Task: tune the biaxial strain in the (0001) plane until Hf2AlW2C3 (P-3m1) has a strain normal to the plane of -1.7 %, within 0.3 %. All runs are SevenNet-l3i5 in SevenNet. The available settings are limited to -3, -1.5, +1.5 and +3 %, and the answer must be sought among these.

Run 1 at +3 % gives -3.1 %. With the value too low and knowing that a crystal that is stretched in a plane usually gets thinner across it, we step over to -1.5 %. That run gives 1.7 %. Going by a linear estimate, about +1.7 %. The nearest setting is +1.5 %, giving -1.6 %. That is within the tolerance, so the search stops here after three runs.